### Searching crystals that contain palladium for a given Debye temperature

There are 12 candidates, all crystals that contain palladium. The goal is a Debye temperature of 365.54 K, with a tolerance of 8.00 K. Calculations use MACE-MPA-0 in MACE, one crystal at a time.

The mean atomic mass of all candidates is already at hand:

```
candidate,structure,mean atomic mass (u)
PdSb,NiAs type,114
Fe3PdN,Pm-3m,58
Co2NiPdGe4,Pm,72
FeNiPd2,P4/mmm,82
Pd2PtIrGe4,Pm,111
Co5NiPd,Cm,66
Ni2Pd,Immm,75
Fe4NiPd2Pt,C2/m,86
Ni2PdSi6,I4/mmm,44
PdPt3,Cu3Au type,173
PdPtSi2,Pmn2_1,89
FePd4,R-3m,96
```

Earlier results cover crystals that contain palladium. In these, the Debye temperature is mostly lower where the mean atomic mass is higher. The search uses this as a guide.

1. Ni2Pd is calculated first. It gives 390.11 K.
2. That is too high. The next candidate has a higher mean atomic mass: PdPtSi2, at 89 u. It gives 346.01 K.
3. By a linear estimate, the target lies near a mean atomic mass of 83 u. The next candidate is FeNiPd2 (82 u), the closest left. It gives 391.33 K.
4. The value lies above the target. A candidate with a higher mean atomic mass is needed. Fe4NiPd2Pt, at 86 u, gives 370.07 K.

This crystal meets the target of 365.54 K. The search stops.